Searching crystals of three elements for a given minimum direct gap

The task is to pick from 10 crystals of three elements the one whose minimum direct gap comes within 0.2 eV of 6.5 eV. Calculations with LDA in the unnamed code are run for one candidate at a time. For each candidate, the mean nearest-neighbour distance has been calculated before, and we gather these values in the table below.

| candidate | structure | mean nearest-neighbour distance (Å) |
|---|---|---|
| CaTiF6 | Fm-3m | 1.89 |
| Li2SiO3 | Cmc2_1 | 1.70 |
| MgCdTe2 | I-42d | 2.76 |
| Mg6As3P | R-3m | 2.59 |
| Y2Pt2O7 | Fd-3m | 2.05 |
| Cs2HgF4 | I4/mmm | 2.40 |
| AgNO3 | R-3c | 1.47 |
| Zn5CdSe6 | P3m1 | 2.43 |
| H4NF | P6_3mc | 1.15 |
| ScIn3N4 | P3m1 | 2.11 |

For crystals of three elements, earlier results indicate that mean nearest-neighbour distance and minimum direct gap mostly run against each other. A larger mean nearest-neighbour distance tends to mean a smaller value of minimum direct gap, and we let this steer the search.

1. The search opens with MgCdTe2, whose minimum direct gap is 1.5 eV.
2. This is too low, so we turn to a crystal with a smaller mean nearest-neighbour distance: Li2SiO3, whose mean nearest-neighbour distance is 1.70 Å. It gives 5.7 eV.
3. The straight line through the two latest results meets the target at a mean nearest-neighbour distance of about 1.50 Å. Among the remaining crystals AgNO3, with 1.47 Å, is closest, and its result is 1.5 eV.
4. The result for AgNO3 moved away from the target, against the rule of thumb, so the mean nearest-neighbour distance is not all that counts. We continue the search. Since the result is too low, we choose H4NF, whose mean nearest-neighbour distance of 1.15 Å is smaller. The calculation gives 6.4 eV.

The result meets the condition, so this is the crystal sought, found after four runs.